Which of 12 point defects in crystals that contain germanium has a maximum gap near the Fermi level of 1.5 eV, within 0.1 eV? The maximum gap near the Fermi level is calculated with PBEsol in GPAW for one candidate at a time. Earlier calculations give the following values of distance to the site's neighbours for the candidates.

```
candidate   crystal structure                            defect  mean distance to neighbours (Å)
Si3Ge2                   Imm2        Sb-doped, cell of 30 atoms                             2.59
Ge2TeSe                     –                     25% Br, sheet                             3.01
GeSe2                    Fdd2        Ga-doped, cell of 36 atoms                             2.43
GeS2                        –                   12.5% Ga, sheet                             2.30
GeSb2Te3Se                  –  I-doped, sheet, cell of 28 atoms                             3.02
GeC                      P3m1        Ga-doped, cell of 30 atoms                             2.04
Si7Ge3                    R3m        Sb-doped, cell of 30 atoms                             2.59
Ge3N4                   Fd-3m        Al-doped, cell of 28 atoms                             1.91
Ge6Te3SeS2                 P1         P-doped, cell of 24 atoms                             2.52
CdGeP2                  I-42d                            25% In                             2.56
Si5Ge2                     Cm                          12.5% As                             2.44
Sr3Ge2As4              P2_1/c         S-doped, cell of 36 atoms                             2.47
```

Among point defects in crystals that contain germanium, a larger distance to the site's neighbours mostly goes with a smaller maximum gap near the Fermi level, according to earlier results. The search uses this.

The first candidate is P-doped Ge6Te3SeS2, with a maximum gap near the Fermi level of 0.3 eV.

The value is too low. Al-doped Ge3N4, with a smaller distance to the site's neighbours of 1.91 Å, comes next and gives 2.1 eV.

From a straight line through the last two points, the target corresponds to a distance to the site's neighbours of about 2.11 Å. Ga-doped GeC, at 2.04 Å, comes nearest among those left and yields 1.7 eV.

A candidate with a larger distance to the site's neighbours should bring the value down. The next one is GeS2 with 12.5% Ga, whose distance to the site's neighbours is 2.30 Å, and it gives 1.5 eV.

This is the crystal that was sought. The search ends.